### Tuning of the density of ZrSe2 (CdI2 type) by pressure

At which pressure does the density of ZrSe2 (CdI2 type) come to 5.975 g/cm³, within 0.010 g/cm³? This is answered by LDA calculations carried out in SIESTA 5.4.2. Only 0, 0.5, 1 and 2 GPa are supported as settings for new runs.

At 0 GPa, a value of 5.872 g/cm³ is obtained. It is known that pressure raises the density. With the current value too low, 1 GPa was therefore chosen next, and 6.011 g/cm³ was obtained. As the target is bracketed by 0 GPa and 1 GPa, the intermediate setting 0.5 GPa is taken. It gives 5.946 g/cm³. The search ends without a match. The results for 0.5 GPa and 1 GPa, which are adjacent settings, bracket 5.975 g/cm³, yet both fall outside the tolerance. 0.5 GPa comes closest, at 5.946 g/cm³. Linear interpolation places the target at roughly 0.72 GPa.

The runs are summarised in the following table, in order of execution.

| pressure (GPa) | density (g/cm³) |
|---|---|
| 0 | 5.872 |
| 1 | 6.011 |
| 0.5 | 5.946 |